The aim here is to find the biaxial strain in the (100) plane at which BaCa2AsP (P4mm) has a band gap of 2.31 eV, give or take 0.01 eV. Each run uses HSE06@PBE in GPAW. For the record, PBE was used to relax the crystal structures before these values were calculated. Runs can be done only at -1.6, -0.8, 0, +0.8 and +1.6 %, and at no other settings.

First up is +0.8 %, giving 2.22 eV. The value is too low so far. One run is not enough to tell which direction helps, so we try 0 % next, which gives 2.25 eV. By a linear estimate from the last two points, the target sits at about −1.60 %. The run at −1.6 %, the closest available, gives 2.31 eV. Close enough to 2.31 eV, so no further runs are needed.